Aim: among 9 crystals of three elements, find one with a mean nearest-neighbour distance of 2.3194 Å (tolerance 0.0200 Å). Each candidate is calculated in turn with PET-OMAD-S, using UPET 0.3.1.

The table gives the mean atomic mass of every candidate, already known before the search.

| candidate | mean atomic mass (u) |
|---|---|
| In2HgSe4 (I-4) | 106.59 |
| Na7LiO4 (P-43m) | 19.32 |
| VMoC (I-4m2) | 52.97 |
| SiSn2C (P-4m2) | 69.38 |
| NaAlO2 (P6_3/mmc) | 20.49 |
| InAsN2 (P-4m2) | 54.44 |
| LiMoSe2 (R-3m) | 65.21 |
| Sc3GaN4 (P-6m2) | 32.58 |
| FeCoAs2 (Pmn2_1) | 66.16 |

Guide for the search: among crystals of three elements, the mean atomic mass and the mean nearest-neighbour distance have mostly risen together in earlier results, a higher mean atomic mass going with a larger mean nearest-neighbour distance. The first crystal calculated is Sc3GaN4, giving 2.0964 Å. Too low, so next a crystal with a higher mean atomic mass: VMoC (mean atomic mass 52.97 u), which gives 1.9912 Å. The result for VMoC moved away from the target, against the rule of thumb, so mean atomic mass is not all that counts. Carrying on. Going to a higher mean atomic mass because the value is too low: In2HgSe4, mean atomic mass 106.59 u, result 2.6139 Å. Result above target. Next candidate SiSn2C, whose mean atomic mass of 69.38 u is lower. It gives 2.3307 Å. This is the crystal sought (target 2.3194 Å). Search stopped after four runs.